### Identification of a crystal with a target elastic constant C11 among crystals of three elements

Among 12 crystals of three elements, one is to be found whose elastic constant C11 equals 261 GPa within a tolerance of 10 GPa. The candidates are calculated one after another, with PBEsol in the unnamed plane-wave code. The volume per atom of each candidate is known from earlier calculations and is listed in the table below.

```
candidate,volume per atom (Å³)
TiMnRh2 (Heusler),13.92
CuAgRu (P3m1),13.85
ZrVN2 (P4/mmm),10.37
Ru2SiGe (Heusler),12.90
Si2GeC (P-4m2),14.88
YScSb (P4/nmm),24.74
Be4Te3O (P-43m),17.27
InCuAu2 (I4/mmm),16.58
RuSiGe (P4/nmm),15.00
LiAsSe2 (R-3m),19.90
MgTiO3 (R-3),10.20
ScBiO4 (I-4),26.68
```

Among crystals of three elements, a larger volume per atom has mostly been found to go with a lower elastic constant C11. The choice of candidates is guided accordingly.

1. The first candidate chosen is Be4Te3O. Its elastic constant C11 is calculated as 119 GPa.
2. This is too low, so a crystal with a smaller volume per atom is taken next: Ru2SiGe, whose volume per atom is 12.90 Å³. It gives 486 GPa.
3. A straight-line estimate gives a volume per atom of approximately 15.58 Å³ for the target. Of the candidates left, RuSiGe lies nearest, at 15.00 Å³, and a value of 266 GPa is found.

The search is concluded here, as this crystal gives the required value.